**Finding the biaxial strain in the (0001) plane that brings GaInSeS (P3m1) to a chosen mean nearest-neighbour distance**

At which biaxial strain in the (0001) plane does the mean nearest-neighbour distance of GaInSeS (P3m1) reach 2.5303 Å, within 0.0020 Å? Calculations with PBE+D3(BJ) in VASP answer this. Each candidate setting must come from this list: 0, +1.5, +3 and +4.5 %.

The search opens at 0 % with a result of 2.5035 Å. The current value is too low. It is known that stretching a crystal usually moves its atoms apart, so the search shifts to +3 % and finds 2.5296 Å. This one is within the tolerance, and the search finishes.